### Finding among crystals that contain magnesium a crystal with a target bulk modulus

The target was a bulk modulus of 137.9 GPa, with a tolerance of 4.0 GPa, and the candidates were 11 crystals that contain magnesium. Each run used MACE-MPA-0 in MACE 0.3.16 and covered a single candidate. The formation energy of each candidate was already known from earlier calculations and is listed below.

<table>
<tr><th>candidate</th><th>structure</th><th>formation energy (eV/atom)</th></tr>
<tr><td>CaMg3CdO5</td><td>Imm2</td><td>-2.453</td></tr>
<tr><td>Mg5HgO6</td><td>Cmmm</td><td>-2.287</td></tr>
<tr><td>MgZnAl4Te8</td><td>F-43m</td><td>-0.465</td></tr>
<tr><td>Mg4PbBi2P2</td><td>P4/mmm</td><td>-0.205</td></tr>
<tr><td>MgBe3O4</td><td>Pm</td><td>-2.744</td></tr>
<tr><td>MgGaInSnN4</td><td>Pm</td><td>-0.292</td></tr>
<tr><td>CaMgSiCO6</td><td>R3</td><td>-2.511</td></tr>
<tr><td>Sr2MgReO6</td><td>Fm-3m</td><td>-2.608</td></tr>
<tr><td>Mg2ZrSiO6</td><td>R3</td><td>-2.982</td></tr>
<tr><td>MgHfSi</td><td>P6_3/mmc</td><td>-0.213</td></tr>
<tr><td>MgGeSeC</td><td>R3m</td><td>0.265</td></tr>
</table>

Among crystals that contain magnesium, earlier results showed that the bulk modulus was mostly lower where the formation energy was higher. The search followed this trend.

We began with CaMgSiCO6 and obtained 77.4 GPa.

The value lay below the target, so the search moved to a lower formation energy. For Mg2ZrSiO6, with -2.982 eV/atom, the calculation gave 141.1 GPa.

The value was close enough to 137.9 GPa, and the search stopped with this crystal.